**Share of Si replaced by Sn as a control on the transverse speed of sound of SiGe (wurtzite)**

At which share of Si replaced by Sn does the transverse speed of sound of SiGe (wurtzite) reach 2.25 km/s, within 0.06 km/s? We answer this with PET-MAD-S 1.6 calculations in UPET 0.3.1. The calculations can be set up for the following settings and no others: 0, 33.3, 66.7, 83.3 and 100 %.

A first run at 33.3 % returns 3.07 km/s. The result exceeds the target. A second run at 0 % is needed to see the trend, and it yields 3.54 km/s. The last step went the wrong way. The next run, on the other side at 66.7 %, gives 2.69 km/s.

The last step went the right way but not far enough. The next run, at 83.3 %, gives 2.44 km/s. A straight line through the last two points hits the target at about 96 %. At 100 %, the closest available, we obtain 2.24 km/s. This meets the target of 2.25 km/s within the tolerance, and the search stops.